Thickness of a film with (101) faces required for a specified ionisation energy in SrAlGaSe4 (P4/nbm)

For SrAlGaSe4 (P4/nbm), the thickness of a film with (101) faces is varied until the ionisation energy equals 6.57 eV within 0.01 eV. Each run is an HSE12 calculation in the unnamed plane-wave code. Structures: relaxed in advance with HSE06, not with the method used for these values. Calculations can be carried out for 4.8, 7.2, 9.6 and 12 Å only, and at no other setting.

A first calculation at 9.6 Å returns 6.53 eV. Since the result falls short of the target and a single point gives no direction, a probe at 12 Å follows. It returns 6.57 eV. The target of 6.57 eV is met within tolerance, and the search stops here.